**Search for a target volume per atom among crystals of two elements**

The question is which of 16 crystals of two elements has a volume per atom within 0.60 Å³ of 12.92 Å³. PBEsol calculations in VASP are done for one candidate at a time. Each candidate is listed below with its known mean atomic mass.

| candidate | structure | mean atomic mass (u) |
|---|---|---|
| ZnGa3 | Cu3Au type | 69 |
| GaF3 | R-3c | 32 |
| Ti2C | CdI2 type | 36 |
| LaAg2 | Imma | 118 |
| MnO2 | Pnma | 29 |
| Si4Ge | C2 | 37 |
| Ru3Ge | P6_3/mmc | 94 |
| HfOs | CsCl type | 184 |
| CO2 | P6_222 | 15 |
| NaZn | CsCl type | 44 |
| Ga4N | Pm-3m | 59 |
| ZnAl | CsCl type | 46 |
| LaB6 | Pm-3m | 29 |
| MgTe | NiAs type | 76 |
| VPd | P4/mmm | 79 |
| AsTe | rock salt | 101 |

For crystals of two elements, earlier results indicate that the volume per atom is mostly larger when the mean atomic mass is higher. This rule guided the next choice.

The first calculation is for Si4Ge and gives 20.52 Å³. The result is too high, so a crystal with a lower mean atomic mass is chosen next: CO2, with 15 u. It gives 8.10 Å³. The value is below the target, and Ti2C, with a higher mean atomic mass of 36 u, is tried next. It gives 12.95 Å³. This is the crystal being searched for, and the search ends after three runs.